Using UPET with PET-OMat-S, we looked for the biaxial strain in the (001) plane at which Si4GeC5 (I-4m2) attains a mean nearest-neighbour distance of 1.913 Å, accepting results within 0.001 Å. Runs are available at 0, +0.8, +1.6 and +2.4 % and at no other settings.

The first run, at 0 %, gives 1.906 Å. The value so far is too low. Since stretching a crystal usually moves its atoms apart, the next run moved to +1.6 %, which gave 1.920 Å.

Following a straight line through the two most recent runs, we expect the target around +0.80 %. At +0.8 %, the nearest available setting, we obtain 1.913 Å. That result lies within the tolerance, and no further runs were needed. The search took three runs in total.